The aim is to find the strain along [010] under uniaxial stress for which NaHO (Cmcm) has a minimum direct gap of 2.92 eV, to within 0.01 eV. Calculations with PBE, carried out in GPAW 26.7.0, serve this purpose. Only the settings -4.5, -3, -1.5 and 0 % are accessible to calculation.

The search begins at 0 %, where the result is 2.87 eV.

A result below the target at the outermost setting leaves only one direction open for the search. The calculation proceeds to -1.5 %, which gives 2.92 eV.

With this result the target of 2.92 eV is met within the tolerance, and the search is complete.